At what share of Zn replaced by Mg does the transverse speed of sound of ZnO (wurtzite) come to 2.63 km/s, within a tolerance of 0.06 km/s? This is settled by calculations at the PBEsol level in VASP. Calculations are, however, available only at 0, 25, 50, 75 and 100 %, so the answer must be drawn from these settings alone.

At 100 %, the calculation yields 3.82 km/s. At the extreme setting tried first, the value came out too high. This leaves only the settings on one side of it, and of these 75 % is the next to be tried, yielding 3.50 km/s. Taking the last two results to lie on a straight line gives an estimate of about 7 %, and the run is made at the nearest available setting, 0 %. It gives 2.64 km/s. This agrees with the target of 2.63 km/s to within the tolerance, and the search ends after three runs.